### Search among crystals of space group I4/m for a wanted volume per atom

Calculations with PET-OMat-S (UPET) were run on one candidate after the other to find which of 11 crystals of space group I4/m has a volume per atom of 14.12 Å³, with a tolerance of 0.70 Å³. Below, the candidates are listed together with their mean atomic mass, which is known beforehand.

```json
[
  {"candidate": "BaCa4", "mean atomic mass (u)": 59.5},
  {"candidate": "YSc4N5", "mean atomic mass (u)": 33.9},
  {"candidate": "MnAu4", "mean atomic mass (u)": 168.6},
  {"candidate": "Ba2WPbO6", "mean atomic mass (u)": 76.2},
  {"candidate": "Ga2InAgS4", "mean atomic mass (u)": 61.3},
  {"candidate": "V5CN4", "mean atomic mass (u)": 32.3},
  {"candidate": "CoAu4", "mean atomic mass (u)": 169.4},
  {"candidate": "In6TeSe2S12", "mean atomic mass (u)": 64.7},
  {"candidate": "Sr2HfTiO6", "mean atomic mass (u)": 49.8},
  {"candidate": "HfTi4N5", "mean atomic mass (u)": 44.0},
  {"candidate": "Na4IrO4", "mean atomic mass (u)": 38.7}
]
```

The choice of candidates was guided by earlier results for crystals of space group I4/m, in which those with a higher mean atomic mass mostly show a larger volume per atom.

1. Calculation starts with Ga2InAgS4, which gives 22.98 Å³.
2. The value lies above the target. The search therefore moves to YSc4N5, whose mean atomic mass of 33.9 u is lower, and obtains 12.20 Å³.
3. A linear estimate from the last two results places the target near a mean atomic mass of 38.8 u, so Na4IrO4, at 38.7 u the closest among those left, is calculated next. It yields 13.95 Å³.

The search thus ends with this crystal, which meets the target within the tolerance.